This search runs through 11 crystals of space group I4/mmm, one calculation at a time, until one has an electron mean free path at 300 K of 12.1 nm, within 2.0 nm. All calculations use r2SCAN in the unnamed code.

The table below gives the Fermi velocity for each candidate, taken from earlier calculations.

```
candidate  mean Fermi velocity (×10⁵ m/s)
TaMo2                                 8.1
CuPt3                                 2.7
PtRh3                                 4.2
TaW2                                  7.9
V2Sn                                  3.4
Ag3Au                                13.3
Cu3Pt                                 7.8
TiIr3                                 4.0
Ag3Pt                                10.1
Au3Pt                                 9.6
VW2                                   6.9
```

Among crystals of space group I4/mmm, a higher Fermi velocity has mostly gone together with a longer electron mean free path at 300 K in earlier results, and the search makes use of this. First in line is V2Sn, with a result of 5.7 nm. This is too low, so the next candidate should have a higher Fermi velocity: PtRh3, with 4.2 ×10⁵ m/s. It gives 6.5 nm. A straight line through the last two results puts the target at a Fermi velocity of about 9.8 ×10⁵ m/s. Of the candidates left, Au3Pt comes nearest (9.6 ×10⁵ m/s), and it gives 42.7 nm. Too high, so we move to a lower Fermi velocity. The choice is VW2, whose Fermi velocity is 6.9 ×10⁵ m/s, and its result is 19.9 nm. No crystal turns up at the end of this search. What the calculations have shown, combined with the rule used to pick candidates, is that the right Fermi velocity should fall between 4.2 ×10⁵ m/s and 6.9 ×10⁵ m/s. None of the candidates still untested has a value in that interval. Among the four runs carried out, PtRh3 came nearest, at 6.5 nm.